## Finding the biaxial strain in the (100) plane that gives Zr3Ge3N8 (C2) a chosen in-plane stress

The question is which biaxial strain in the (100) plane brings the in-plane stress of Zr3Ge3N8 (C2) to -0.851 GPa, within 0.200 GPa. Calculations with r2SCAN in VASP 6.6.1 answer it. The available settings are -1, -0.5, +0.5 and +1 %. No others can be run.

Starting at -1 % yields -1.752 GPa. The value so far is too low. It is known that more stretching needs more tensile stress. This points to +0.5 %. The run there gave 0.855 GPa. The linear estimate from the last two runs is about -0.48 %. The closest setting on offer is -0.5 %. The result is -0.853 GPa. The result lies within the tolerance. No further runs are needed.